Target: an effective hole mass of 1.37 mₑ, within 0.05 mₑ, among 8 crystals of four elements. Candidates are calculated sequentially with MS2 in VASP. The geometries used here were obtained from an earlier relaxation with PBE.

For reference, the table below lists the band gap of every candidate, taken from earlier calculations.

```
candidate,structure,band gap (eV)
Cs4HfSnI12,R-3m,0.975
SiGe2SnO8,P-1,1.813
LuTaPb2O6,R3,1.780
MgZnCd2Te4,Cm,1.337
LaAl2BiO6,I-42m,2.572
TiSiSn2O8,Immm,2.086
TaNbAl2O8,C2/m,1.765
NaScTeS,R3m,0.882
```

Among crystals of four elements, a larger band gap has mostly gone with a larger effective hole mass in earlier results. The search uses this to decide which candidate to try. The first candidate is NaScTeS, with a calculated effective hole mass of 0.37 mₑ. The last result is short of the target, so the search moves to TiSiSn2O8, which has a larger band gap (2.086 eV). It returns 1.59 mₑ. A straight line through the last two results puts the target at a band gap of about 1.869 eV. Of the remaining candidates, SiGe2SnO8 comes closest (1.813 eV), and it gives 1.40 mₑ. The value is close enough to 1.37 mₑ, so this is the crystal required.